From a set of 16 crystals of space group Imm2, a crystal with a band gap of 1.10 eV, within 0.10 eV, is to be found by successive HSE06 calculations with the unnamed plane-wave code. The geometries used here were obtained from an earlier relaxation with r2SCAN. Known values of the mean atomic mass are given for all candidates in the following table.

```
candidate	mean atomic mass (u)
Al3SbAsP	51.4
Cu2SiTe3	89.7
TiTa2CrO8	49.1
GeSb2Te2Se2	104.2
GaIn4Bi2P3	104.0
Al2Ga2InP5	46.3
Al2Ga2InAs5	68.3
Hg5TeSe3S	140.0
ZrV2CN2	38.9
Ga3SbAsP	72.8
Zn2CdO3	48.5
Zn3TeSeS	72.5
ZrNb2CN2	52.8
Al2Ga2InN5	37.8
MgSiO3	20.1
Cd5TeSe3S	95.9
```

For crystals of space group Imm2, it is known from earlier results that the band gap is mostly smaller where the mean atomic mass is higher. This relation is applied when candidates are chosen. The first candidate, GaIn4Bi2P3, yields a band gap of 0.00 eV. The value falls short of the target, so a candidate with a lower mean atomic mass is chosen. For Cu2SiTe3 (89.7 u), 0.00 eV is obtained. Since this result is too low, a crystal with a lower mean atomic mass is selected next: Al2Ga2InAs5, with 68.3 u, which gives 1.53 eV. A straight line through the last two results places the target at a mean atomic mass of about 74.3 u. Of the remaining candidates, Ga3SbAsP (72.8 u) lies closest and gives 1.07 eV. The target of 1.10 eV is thus met by this crystal, and no further candidates were examined.